Using the unnamed code and PBE, we look for the biaxial strain in the plane normal to [001] at which the calculated shortest interatomic distance of Al2Cu (I4/mcm) equals 2.385 Å, allowing a deviation of 0.003 Å. For this task, the runs have been set up at 0, +0.92, +0.96 and +4.52 % and at no other settings.

The first calculation, at 0 %, yields 2.437 Å.
Since the first run already sat at an end of the range and came out too high, the search can only move the other way. +0.96 % gives 2.418 Å.
The result improved but did not reach the target, so we continue to +4.52 %, where the calculation gives 2.383 Å.
This lies within the tolerance of the target, so the search ends here.